I wanted to find the pressure at which MgS (P6_3mc) has a mean nearest-neighbour distance of 2.44 Å, give or take 0.01 Å, and used PBE in SIESTA to get there. Keep in mind that I can only compute at 0, 1.5, 3, 4.5 and 6 GPa.

At 1.5 GPa the first calculation gives 2.46 Å.

At this point the value is too high. Since pressure usually brings the atoms closer together, I moved to 3 GPa, which gave 2.44 Å.

That is within the tolerance, so I stopped there.